Among 12 crystals that contain aluminium, a crystal with a band gap of 1.50 eV, within 0.10 eV, was sought. Candidates were calculated one after another with PBE in ABINIT 10.8.3. The table below lists the formation energy of the candidates, as obtained in earlier calculations.

```json
[
  {"candidate": "V4AlS8", "structure": "F-43m", "formation energy (eV/atom)": -0.9993},
  {"candidate": "AlGa4P5", "structure": "Imm2", "formation energy (eV/atom)": -0.4710},
  {"candidate": "AlGaCu2O4", "structure": "P-3m1", "formation energy (eV/atom)": -1.6542},
  {"candidate": "AlCu3", "structure": "Fm-3m", "formation energy (eV/atom)": -0.1757},
  {"candidate": "TiTaAlO6", "structure": "P4_2nm", "formation energy (eV/atom)": -2.9264},
  {"candidate": "YScAlN3", "structure": "P3m1", "formation energy (eV/atom)": -1.4623},
  {"candidate": "Al6GaBN8", "structure": "Cm", "formation energy (eV/atom)": -1.1406},
  {"candidate": "AlGaAsN", "structure": "Pmm2", "formation energy (eV/atom)": -0.3340},
  {"candidate": "Al3BN4", "structure": "Cm", "formation energy (eV/atom)": -1.1393},
  {"candidate": "AlGa5As6", "structure": "C222", "formation energy (eV/atom)": -0.3727},
  {"candidate": "TaAlO4", "structure": "Cmmm", "formation energy (eV/atom)": -2.8587},
  {"candidate": "Al4In4Bi7As", "structure": "Imm2", "formation energy (eV/atom)": 0.0175}
]
```

For crystals that contain aluminium, a higher formation energy had mostly coincided with a smaller band gap in earlier results, so candidates were selected with this in mind.

For the first candidate, AlGa5As6, the calculation gave a band gap of 0.34 eV. To bring the value up, the search moved to a lower formation energy: Al6GaBN8, with -1.1406 eV/atom, gave 3.69 eV. The last two results, joined by a straight line, pointed to a formation energy of about -0.6386 eV/atom. The nearest remaining candidate, AlGa4P5 with -0.4710 eV/atom, gave 1.63 eV. No candidate was found to meet the requirement. From the computed values and the search rule, the formation energy of the wanted crystal was expected to lie between -0.4710 eV/atom and -0.3727 eV/atom. None of the candidates not yet calculated fell there. The best result remained 1.63 eV, obtained for AlGa4P5, after three runs in total.